The question is at what biaxial strain in the (0001) plane the volume per atom of TiO2 (P3_221) equals 20.160 Å³, give or take 0.020 Å³. Each run is a PBE calculation in VASP 6.6.1. The choice is limited to -1.6, -0.8, 0, +0.8 and +1.6 %. Settings in between can't be run.

A first run at +1.6 % comes out at 20.370 Å³. So far the result is too high. We know that stretching a crystal usually gives it more volume. That points to 0 %, which gives 20.161 Å³. This meets the target, and we stop.